Which biaxial strain in the (0001) plane brings the mean nearest-neighbour distance of In3AsP2 (P3m1) to 2.574 Å, give or take 0.001 Å? Runs with SCAN in VASP 6.6.1 settle it. The available runs cover -1.5, -0.75, 0, +0.75 and +1.5 % and nothing in between.

We start at +0.75 % and obtain 2.569 Å.

So far the result is too low, and stretching a crystal usually moves its atoms apart. That points the search toward +1.5 %, where the value becomes 2.574 Å. This result falls inside the tolerance, and the search stops here.